The question is at which thickness of a film with (111) faces the ionisation energy of Cu2O (Pn-3m) reaches 4.83 eV, within 0.01 eV. Calculations with PBE+D3 in VASP 6.6.1 answer it. The geometries come from an earlier relaxation with PBEsol. No settings other than 4.9, 7.3, 9.8 and 12.2 Å were accessible to the calculations.

The first run, at 4.9 Å, gives 5.17 eV. The value from the first run, made at an extreme setting, exceeds the target. With the search thus confined to one side, 9.8 Å follows and gives 4.81 eV. The results at 4.9 Å and 9.8 Å bracket the target. A run at 7.3 Å, between the two, gives 4.83 eV. This falls within the tolerance, which concludes the search.

In order of execution, the runs are as follows.

| thickness (Å) | ionisation energy (eV) |
|---|---|
| 4.9 | 5.17 |
| 9.8 | 4.81 |
| 7.3 | 4.83 |